At which share of Sb replaced by As does the formation energy of Al3GaIn2Sb6 (Cm) come to −0.2345 eV/atom? The tolerance is 0.0100 eV/atom. Runs are done with PBEsol in VASP. Calculations can be done for 0, 16.7, 66.7, 83.3 and 100 % and for no other settings.

At 0 %, the first calculation gives −0.0897 eV/atom.

An extreme setting was used for the first run. The value it gave was too high. The search can only move one way from there. 66.7 % came next. It gave −0.2318 eV/atom.

This is close enough. The search is complete after two runs.